This section searches for the biaxial strain in the (0001) plane that brings the minimum direct gap of B6O (R-3m) to 2.96 eV, to within 0.01 eV, using HSE06@PBE calculations in GPAW. The crystal structures had been relaxed with PBEsol before these calculations. For this question the available settings are -3, -2, -1 and 0 %. No other values can be computed.

The search starts at -1 %, with a result of 2.88 eV.

The value is too low, but one run alone does not show the direction. A run at -3 % follows and gives 2.96 eV.

The result lies within the tolerance, and the search stops here.